**Matching a wanted band gap within a set of crystals that contain zirconium**

Using PBEsol in Quantum ESPRESSO 7.5, we calculate the band gap of 11 crystals that contain zirconium one by one until a value of 2.9 eV, within 0.2 eV, turns up. Earlier calculations give the following values of mean nearest-neighbour distance for the candidates:

| candidate | mean nearest-neighbour distance (Å) |
|---|---|
| ZrAl3 (I4/mmm) | 2.817 |
| YZr (WC type) | 3.295 |
| Zr2AlC (P6_3/mmc) | 2.466 |
| ZrSiO4 (I4_1/amd) | 1.714 |
| Zr2TiGeO8 (C222) | 1.945 |
| ZrHfS4 (I4_1/a) | 2.488 |
| ZrMoN2 (P312) | 2.201 |
| ZrTiPb2O6 (Fm-3m) | 2.142 |
| Na2ZrMoO6 (R3) | 2.018 |
| ZrHf3O8 (P-42m) | 2.067 |
| Ba3ZrHf2O9 (P4/mmm) | 2.252 |

Among crystals that contain zirconium, a larger mean nearest-neighbour distance has mostly gone with a smaller band gap in earlier results, and this guides which candidate we try.

First up is ZrMoN2, which gives 0.0 eV. Because the result is too low, ZrSiO4 is calculated next. Its mean nearest-neighbour distance of 1.714 Å is smaller, and it yields 4.7 eV. A linear estimate based on the last two results gives a mean nearest-neighbour distance of about 1.901 Å. The closest remaining candidate, Zr2TiGeO8 with 1.945 Å, gives 2.9 eV. The result is close enough to 2.9 eV, so we have found the crystal we were after.